## Selecting from crystals that contain silicon by shear modulus

Question: which of 12 crystals that contain silicon has a shear modulus of 151 GPa, within 3 GPa? The shear modulus is calculated one candidate at a time with PET-OMat-S in UPET.

Each candidate's volume per atom is already known from earlier calculations, as listed below.

| candidate | structure | volume per atom (Å³) |
|---|---|---|
| Si3Ge5SnPb | P1 | 25.20 |
| Ga2SiSe | I-42d | 23.99 |
| CoIrRuSi6 | I4mm | 14.59 |
| Si3C | P-4m2 | 14.89 |
| Lu2FeRuSi2 | P-4m2 | 17.71 |
| Nb2SiN3 | P-3m1 | 9.98 |
| NbNi2PtSi4 | Pm | 14.40 |
| NbWSi2 | Immm | 15.29 |
| VCo2MoSi2 | Pmn2_1 | 12.35 |
| Si5Sn3 | R3m | 25.91 |
| Ti3IrSi4 | Pm | 14.53 |
| RbLaSi4 | Pmmm | 27.44 |

The choice of candidates follows a trend seen earlier for crystals that contain silicon. Those with a larger volume per atom mostly have a lower shear modulus.

Starting with NbNi2PtSi4: 49 GPa. Too low. Nb2SiN3, whose volume per atom is 9.98 Å³, is smaller in volume per atom and gives 151 GPa. This crystal matches the target within the tolerance, which ends the search after two runs.